The question is at which biaxial strain in the (110) plane the mean nearest-neighbour distance of K2HF (P4/mmm) reaches 2.7000 Å, within 0.0010 Å, and PBEsol calculations in VASP are used to find it. Keep in mind that the available settings are limited to 0, +1, +2 and +3 %.

At 0 %, the first result is 2.7047 Å. The first run used the setting at the very end of the range, and its result was too high, so the search continued with the settings on the only side left, beginning with +2 %. It gave 2.6896 Å.

Drawing a straight line through the two most recent points puts the target near +0.6 %, so the next run is at +1 %, the closest setting available, and it yields 2.7002 Å. That is within the tolerance of the target, so the search stops here.